**How to search crystals with the rock-salt structure for a target maximum zone-centre phonon frequency without LO shift**

Here we search among 12 crystals with the rock-salt structure for a maximum zone-centre phonon frequency without LO shift of 136.24 cm⁻¹. A result within 20.00 cm⁻¹ counts as a match. We calculate the candidates one after another with PET-OMAD-S in UPET. To guide the search, we can use the mean atomic mass, which is known for all candidates. Here it is:

```
candidate	mean atomic mass (u)
TlF	111.7
GaN	41.9
LiH	4.0
NaH	12.0
HfB	94.7
KCl	37.3
TiC	29.9
CaO	28.0
NaF	21.0
CdTe	120.0
ZrN	52.6
AgCl	71.7
```

Let us use what is already known about crystals with the rock-salt structure. For these crystals, earlier results show that a higher mean atomic mass mostly comes with a lower maximum zone-centre phonon frequency without LO shift, and this helps us decide which candidate to try.

We start with TlF, whose maximum zone-centre phonon frequency without LO shift comes out as 61.35 cm⁻¹. Too low. So the next pick has a lower mean atomic mass. AgCl, with 71.7 u, gives 117.31 cm⁻¹. That is within the tolerance, which means we have found the crystal we wanted.